**Candidates among crystals with the Heusler structure that contain silicon for a specified elastic constant C11**

Which of 8 crystals with the Heusler structure that contain silicon has an elastic constant C11 of 190.99 GPa, within 5.00 GPa? I calculate the elastic constant C11 one candidate at a time with MACE-MPA-0 in MACE 0.3.16.

For each candidate, the formation energy is already known from earlier calculations:

| candidate | formation energy (eV/atom) |
|---|---|
| FeNi2Si | -0.24 |
| V2MnSi | -0.28 |
| MnMo2Si | -0.15 |
| VMn2Si | -0.55 |
| FeCo2Si | -0.35 |
| Ni2RuSi | -0.02 |
| MnCo2Si | -0.45 |
| MnW2Si | 0.09 |

Guide for the choice: in earlier results for crystals with the Heusler structure that contain silicon, crystals with a higher formation energy have mostly had a lower elastic constant C11. The first candidate is Ni2RuSi, and its elastic constant C11 comes out as 121.21 GPa. That is too low, so I turn to a crystal with a lower formation energy: FeNi2Si, at -0.24 eV/atom. It gives 151.11 GPa. Fitting a straight line to the last two results gives a formation energy of about -0.53 eV/atom. The nearest candidate left is VMn2Si, at -0.55 eV/atom, which gives 361.30 GPa. A straight line through the last two results puts the target at a formation energy of about -0.30 eV/atom. Of those left, V2MnSi comes nearest (-0.28 eV/atom), and it gives 188.45 GPa. This crystal fits the requirement. Search complete.